We search for the strain along [1-100] under uniaxial stress that brings the band gap of Sc2Ge2Te5 (P-3m1) to 0.426 eV. The tolerance is 0.020 eV. All runs use rev-vdW-DF2 in VASP. The settings available for runs are -4.5, -3, -1.5 and 0 %, and no others.

First run: at -4.5 %, the value is 0.304 eV. The first run sat at the edge of the available settings. Its value came out too low. All remaining candidates lie on one side, and -1.5 % is next. It yields 0.550 eV.

The last two runs, joined by a straight line, hit the target near -3.0 %. The closest available setting is -3 %, which gives 0.435 eV. This falls within the tolerance of the target value, 0.426 eV. The search ends after three runs.